### Finding the pressure at which InCuO2 (R-3m) reaches a target minimum direct gap

Problem: for InCuO2 (R-3m), which pressure brings the minimum direct gap to 0.934 eV within 0.008 eV? Each trial is a PBEsol calculation in Quantum ESPRESSO. We may compute the crystal at 0, 1.5, 3 and 6 GPa and at no other setting.

Run 1, at 3 GPa, gives 0.862 eV. This is too low, and one run cannot show which way to go, so a second run is made at 0 GPa. It gives 0.775 eV.

By a straight line through the last two runs, the target lies at about 5.5 GPa. Running 6 GPa, the closest available, yields 0.936 eV. This matches 0.934 eV within the tolerance, which ends the search.